The task is to find, among 15 crystals that contain indium, a crystal whose minimum direct gap is 1.628 eV within 0.060 eV. Each candidate is computed in turn with WC in Quantum ESPRESSO. All geometries come from an earlier relaxation with PBEsol.

We start from the mean atomic mass, which is known for all candidates:

| candidate | mean atomic mass (u) |
|---|---|
| Ga3InP4 (R3m) | 56 |
| Sc2GaInO6 (P-6m2) | 37 |
| ScGaIn2N4 (P-42m) | 50 |
| Sc5InN6 (P-3m1) | 35 |
| Y3Al2InN6 (Cm) | 43 |
| Al2InN3 (Immm) | 35 |
| Y2AlInN4 (P3m1) | 47 |
| Ga2InP3 (I-4m2) | 58 |
| InS (Pnnm) | 73 |
| ScInO3 (R3c) | 42 |
| YSc2In3N6 (P3m1) | 51 |
| Sc3In2N5 (C2/m) | 43 |
| AlGa3In2N6 (P31m) | 46 |
| ScAlIn2O6 (R-3) | 40 |
| GaInN2 (R-3m) | 53 |

Here we rely on earlier results for crystals that contain indium, in which a higher mean atomic mass mostly goes together with a smaller minimum direct gap.

Starting with GaInN2, the calculation gives a minimum direct gap of 0.553 eV. Too low, then. Next is Sc2GaInO6, whose mean atomic mass of 37 u is lower, and it yields 2.555 eV. To bring the result down, the search picks a crystal with a higher mean atomic mass: YSc2In3N6 (51 u). It gives 1.606 eV. With this crystal the search ends after three runs.